## Searching crystals of space group C2/m that contain chlorine for a crystal with a target electronic permittivity

This search looks through 10 crystals of space group C2/m that contain chlorine for an electronic permittivity of 3.19, within 0.03. I ran PBE+D3(BJ) calculations in VASP 6.6.1 for one candidate after another.

I start from the band gap of the candidates, which earlier calculations have already determined. The values are listed below.

```
candidate    band gap (eV)
ZnCdCl4                3.7
Mg2ZnCl6               4.6
BiCl3                  3.1
InAgCl4                1.8
Mg2CdCl6               4.2
HgH4C4N2Cl2            2.3
CdHgCl4                2.3
AlCl3                  5.1
GaCl3                  3.5
MgCdCl4                3.9
```

I guide the choice by a trend seen in earlier results for crystals of space group C2/m that contain chlorine: those with a larger band gap mostly have a lower electronic permittivity.

I started with ZnCdCl4 and obtained 3.53. To bring the value down, I picked AlCl3, with a larger band gap (5.1 eV), and got 3.11. A straight line through the last two results puts the target at a band gap of about 4.8 eV. Of the remaining candidates, Mg2ZnCl6 comes nearest (4.6 eV), and it gave 3.10. Contrary to the rule of thumb, Mg2ZnCl6 lies further from the target. The band gap is evidently not all that counts, and I went on with further candidates. To bring the value up, I picked Mg2CdCl6, with a smaller band gap (4.2 eV), and got 3.08. The result for Mg2CdCl6 moved away from the target, against the rule of thumb, so band gap alone does not settle the matter. I continued the search. Since the value falls short of the target, I took MgCdCl4, whose band gap is smaller at 3.9 eV. The result was 3.19. That matches the target of 3.19 within the tolerance, so this is the crystal I was after.